# Which biaxial strain in the (100) plane gives HfWO5 (Pmn2_1) the minimum direct gap we want?

The task is to find the biaxial strain in the (100) plane at which HfWO5 (Pmn2_1) has a minimum direct gap of 0.85 eV, within 0.01 eV. I use PW91 in SIESTA for the calculations. The crystal structures come from an earlier relaxation with r2SCAN. For this exercise, runs are possible at -1, 0, +1 and +2 % only.

I start at 0 % and get 0.94 eV. Too high, but from one point I do not know which way to move. A second run at +1 % gives 1.00 eV. According to a linear estimate from the last two runs, about -1.5 % should hit the target. The nearest available choice is -1 %. It yields 0.85 eV. This meets the target of 0.85 eV within the tolerance, and the search stops.